**Locating a desired density among crystals of two elements**

To find which of 14 crystals of two elements has a density of 3.6 g/cm³ within 0.3 g/cm³, I calculated the candidates one by one using SIESTA 5.4.2 at the optB88-vdW level.

Below, each candidate is listed with its mean atomic mass, which is already known.

| candidate | structure | mean atomic mass (u) |
|---|---|---|
| SiS2 | Cc | 30.7 |
| GaAs | zinc blende | 72.3 |
| Lu2O3 | P-3m1 | 79.6 |
| YZn | CsCl type | 77.1 |
| BN | Fmm2 | 12.4 |
| KS | rock salt | 35.6 |
| TaS2 | R-3m | 81.7 |
| WO2 | P6_3/mmc | 71.9 |
| SbS2 | C2/c | 62.0 |
| GaSb | zinc blende | 95.7 |
| NbAl5 | P6_322 | 38.0 |
| SbBr3 | C2/m | 90.4 |
| GeTe | zinc blende | 100.1 |
| ScP | rock salt | 38.0 |

Earlier results for crystals of two elements show that those with a higher mean atomic mass mostly have a higher density, and I used this to guide the choice. I began with SiS2, which gave 2.2 g/cm³. The value was too low. NbAl5 has a higher mean atomic mass (38.0 u) and gave 3.8 g/cm³. Its value matches the target of 3.6 g/cm³ within the tolerance, so this is the crystal I was looking for.